This search covers 10 crystals of four elements. The goal is a formation energy of −2.234 eV/atom within 0.100 eV/atom, and we calculate candidates one at a time using WC in SIESTA 5.4.2.

The following table gives the known mean atomic mass of each candidate.

| candidate | mean atomic mass (u) |
|---|---|
| MgScZr6Si8 (C2) | 52.6 |
| Sr2LaTaO6 (Pmm2) | 59.1 |
| Mg2In4SbAs (Cc) | 88.1 |
| KSrTi2O6 (P4/mmm) | 31.8 |
| Na2TaNbO6 (R-3) | 41.6 |
| YIn3As2Br6 (Fmmm) | 88.6 |
| LiNb2HO6 (R3) | 29.0 |
| Zr2SnPb3O9 (Cmmm) | 71.1 |
| CoCuAgSn (F-43m) | 87.3 |
| BaCaY2Mg8 (P3m1) | 45.8 |

Past results for crystals of four elements point the way: a higher mean atomic mass has mostly come with a higher formation energy, and the choice follows from that.

First up is Mg2In4SbAs, with a formation energy of −0.110 eV/atom. The result is too high, so the next mean atomic mass should be lower. MgScZr6Si8 has 52.6 u. It gives −0.854 eV/atom. Being too high, this points towards a lower mean atomic mass. The candidate LiNb2HO6, with a mean atomic mass of 29.0 u, gives −2.326 eV/atom. That fits the target of −2.234 eV/atom, so this crystal is the answer.